**Screening crystals that contain arsenic by maximum zone-centre phonon frequency without LO shift**

We look for a maximum zone-centre phonon frequency without LO shift of 712.02 cm⁻¹, to within 20.00 cm⁻¹, among 11 crystals that contain arsenic, calculating the candidates one by one with MACE-MPA-0 in MACE 0.3.16.

For each candidate, the mean nearest-neighbour distance is available from previous calculations and is listed below.

| candidate | mean nearest-neighbour distance (Å) |
|---|---|
| Ag3AsO4 (P-43n) | 1.993 |
| Na2MnCoAs2 (P-4m2) | 2.601 |
| EuGaRu2As (I4mm) | 2.610 |
| NiAs2 (Pa-3) | 2.393 |
| AlGaAsP (Pmm2) | 2.410 |
| Al2Ga3As2N3 (R3m) | 2.084 |
| B3Sb2As (I-4m2) | 2.205 |
| GaIn4Sb4As (Cm) | 2.726 |
| CaCoNiAs2 (I-4m2) | 2.503 |
| Al3Sb2As4P (Imm2) | 2.516 |
| AlInSbAs (Pmm2) | 2.605 |

Within crystals that contain arsenic, earlier results show the mean nearest-neighbour distances and maximum zone-centre phonon frequencies without LO shift mostly moving in opposite directions, with a larger mean nearest-neighbour distance usually meaning a lower maximum zone-centre phonon frequency without LO shift. This is what guides our choice.

We start with Al2Ga3As2N3, which gives 627.12 cm⁻¹. Since this falls short, the next candidate should have a smaller mean nearest-neighbour distance. We take Ag3AsO4, with 1.993 Å, and get 701.28 cm⁻¹. With this result inside the tolerance, the search has found its crystal after two runs.